# Finding the pressure that gives IrO2 (rutile) a chosen volume per atom

My aim was to find the pressure for which the volume per atom of IrO2 (rutile) comes to 10.479 Å³ with an accuracy of 0.010 Å³. I did this with PBEsol in VASP. Only 0, 1.5, 3 and 4.5 GPa could be used as settings in my runs.

The first calculation was at 1.5 GPa, and the result was 10.555 Å³. Because pressure lowers the volume per atom, and my value was too high, I tried 3 GPa next and obtained 10.503 Å³. The last step went the right way but not far enough, so I went further on to 4.5 GPa. This gave 10.452 Å³. Neither 3 GPa nor 4.5 GPa gives a result within the tolerance of the target, although the target of 10.479 Å³ lies between their results and the two settings are neighbours. The best I could get was 10.503 Å³ with 3 GPa. A straight line between the two results reaches the target at roughly 3.7 GPa.